I want the biaxial strain in the (10-10) plane at which the mean nearest-neighbour distance of AlGa5InSb7 (R3m) reaches 2.731 Å, within 0.001 Å. I calculate it with PBE in SIESTA 5.4.2. My choice is limited to 0, +0.8, +1.6 and +2.4 %.

At 0 % the result is 2.712 Å. So far the result is too low. I know that stretching a crystal usually moves its atoms apart. That points to +0.8 %, and there I got 2.725 Å. Closer, not there yet. I continue to +2.4 % and get 2.735 Å. Drawing a straight line through the last two results, I expect the target at about +1.76 %. At +1.6 %, the nearest setting, the result is 2.731 Å. This is close enough to 2.731 Å. The search ends after four runs.